# Finding a crystal with the wanted mean nearest-neighbour distance among crystals that contain hafnium

Which of 12 crystals that contain hafnium has a mean nearest-neighbour distance of 2.7439 Å, within 0.0300 Å? We calculate the mean nearest-neighbour distance one candidate at a time with SevenNet-0 in SevenNet.

The table lists the mean atomic mass of each candidate, which is already known.

| candidate | structure | mean atomic mass (u) |
|---|---|---|
| Hf2GaC | P6_3/mmc | 109.68 |
| HfPd | CsCl type | 142.46 |
| HfTiN2 | P-3m1 | 63.59 |
| MgHfO3 | C2/m | 50.16 |
| Zr3HfSe8 | I-42m | 90.33 |
| HfTiMo2O8 | P2/m | 45.52 |
| HfTiTaNbO8 | P-1 | 52.35 |
| Mg2HfSiO6 | R3 | 35.12 |
| HfSnO4 | R-3m | 60.20 |
| HfSnO4 | Pmn2_1 | 60.20 |
| Hf2GeO6 | P-3m1 | 58.40 |
| ZrHfS4 | P-4m2 | 66.33 |

We choose candidates using a trend from earlier results for crystals that contain hafnium: where the mean atomic mass is higher, the mean nearest-neighbour distance is mostly larger.

The first candidate is HfTiTaNbO8, and its mean nearest-neighbour distance comes out as 2.0259 Å. We need a higher result, so we take HfPd, with a higher mean atomic mass of 142.46 u. The calculation gives 2.8843 Å. Too high, so we pick Zr3HfSe8, with a lower mean atomic mass of 90.33 u, and get 2.7505 Å. So this crystal is the one we look for, found after three runs.